The target is a heat capacity at 300 K of 15.95 J/(K·mol of atoms), within 0.20 J/(K·mol of atoms), among 14 crystals that contain magnesium. We evaluate the candidates singly with PET-OMAD-S in UPET. From earlier calculations, the mean nearest-neighbour distance of each candidate is known:

```
candidate             mean nearest-neighbour distance (Å)
Mg4Te3Se (Cm)                                      2.6831
Mg3ZnO4 (Pm-3m)                                    2.1156
MgO (zinc blende)                                  1.9832
MgZn2Se3 (I-4m2)                                   2.4672
Mg4Ag3PdSb4 (P-43m)                                2.7385
Mg2Ge (antifluorite)                               2.7535
Ca3MgGe2 (Pn-3m)                                   3.0170
Mg3CdTe4 (Cm)                                      2.7884
LiMgRhSn (F-43m)                                   2.7448
MgGeAs2 (I-42d)                                    2.4823
MgCd2Te3 (I-4m2)                                   2.7995
MgCdO2 (P4/mmm)                                    2.2575
MgCdC2O6 (R-3)                                     1.4721
Li5Mg3 (Cmmm)                                      2.9331
```

Earlier results for crystals that contain magnesium show that those with a larger mean nearest-neighbour distance mostly have a higher heat capacity at 300 K. This guides the choice of candidates.

1. Our first calculation, on Mg4Te3Se, returns 23.48 J/(K·mol of atoms).
2. Too high. The next candidate, MgCdC2O6, has a smaller mean nearest-neighbour distance (1.4721 Å) and yields 15.90 J/(K·mol of atoms).

It is the crystal the search is after, so no further candidate is checked.